### Progress on finding the pressure that gives Mg2Si (antifluorite) the wanted maximum zone-centre phonon frequency without LO shift

For Mg2Si (antifluorite) we set out to find the pressure at which its maximum zone-centre phonon frequency without LO shift reaches 311 cm⁻¹, within 2 cm⁻¹, by calculation with PET-OMAD-S in UPET 0.3.1. The set of settings we were able to run comprises 0, 2, 4 and 6 GPa and nothing else.

Our starting point was 0 GPa, where the calculation gave 279 cm⁻¹. Since the first result was too low and had come from a setting at the edge of the range, every remaining candidate lay on a single side of it. The search moved to 4 GPa, and this run gave 312 cm⁻¹.

The result matches the target of 311 cm⁻¹ within the tolerance, and with two runs made the search was finished. Interpolating between the runs, we estimate that exactly 311 cm⁻¹ would be reached at about 3.88 GPa.